## Finding the strain along [100] under uniaxial stress that gives MoAsP (Cm) a wanted volume per atom

We want the volume per atom of MoAsP (Cm) to be 15.98 Å³, within 0.01 Å³, and vary the strain along [100] under uniaxial stress to get there. The calculations use SevenNet-0 in SevenNet 0.13.0. Only the following settings can be run: 0, +0.8, +1.6 and +2.4 %.

A first calculation at 0 % gives 15.91 Å³. Current value: too low. Because stretching a crystal usually gives it more volume, the search moves toward +0.8 %. Result: 15.95 Å³. A straight line through the last two runs reaches the target at about +1.40 %. The nearest available setting is +1.6 %, which gives 15.98 Å³. With this, the target 15.98 Å³ is met within the tolerance. The search is complete.